# Choosing a crystal with a set minimum direct gap from a group of crystals that contain gallium

This search looked for a crystal among 12 crystals that contain gallium with a minimum direct gap of 2.360 eV, within 0.100 eV. The minimum direct gap was computed one candidate at a time, with r2SCAN in GPAW. All crystals had first been relaxed with PBE, and these structures were then used for the calculations.

The known mean atomic mass of the candidates is listed in the next table.

```
candidate    structure  mean atomic mass (u)
ZnGaS2Cl          P2/m                  46.9
AlGa5N6             Cm                  38.3
AlGa2P2N          Imm2                  40.4
AlGaCu2O4        P-3m1                  36.0
AlGa2InO6           R3                  37.7
Al3Ga2As2P3         Cm                  46.3
GaSbN2            P3m1                  54.9
AlGaB2N4          P3m1                  21.8
Al5GaN6             Cm                  24.1
Ga2InAsP2        I-4m2                  65.2
Y2AlGaN4          Pmm2                  41.3
GaIn3As2P2          Cm                  78.2
```

Earlier results showed a trend for crystals that contain gallium: those with a higher mean atomic mass mostly had a smaller minimum direct gap. This guided which candidate was tried.

First, GaSbN2 was calculated, giving a minimum direct gap of 0.781 eV. Since the result was below the target, I moved to a lower mean atomic mass and took AlGaCu2O4 (36.0 u). This gave 2.395 eV. This crystal was therefore the one sought, found after two runs.